To find a crystal with a maximum atomic spin moment of 1.370 μB, within 0.030 μB, candidates from a set of 9 crystals of space group Pmmm are calculated one by one. The calculations use LDA in GPAW 26.7.0. All crystal structures in this set come from an earlier relaxation with PBEsol. Earlier calculations give the density of states near the Fermi level for every candidate, as shown in the following table.

```
candidate,DOS within 0.2 eV of the Fermi level (states/eV per atom)
FeCo2Pt,1.13
FeNi2Pt,1.13
Fe2NiPt,0.71
Fe2CoNi,1.38
Fe2CoPt,1.25
CoCuPdPt,1.46
FeCoPdPt,0.80
FeCo3,1.28
CoPdPtRu,1.59
```

Among crystals of space group Pmmm, earlier results suggest that the maximum atomic spin moment mostly falls as the density of states near the Fermi level rises. The search uses this to choose the next candidate.

The search begins with FeCo2Pt, which gives 2.486 μB.

Too high, so the next choice is CoPdPtRu, whose density of states near the Fermi level is higher (1.59 states/eV per atom). The result is 1.350 μB.

This crystal fits the search, and no further candidates are needed.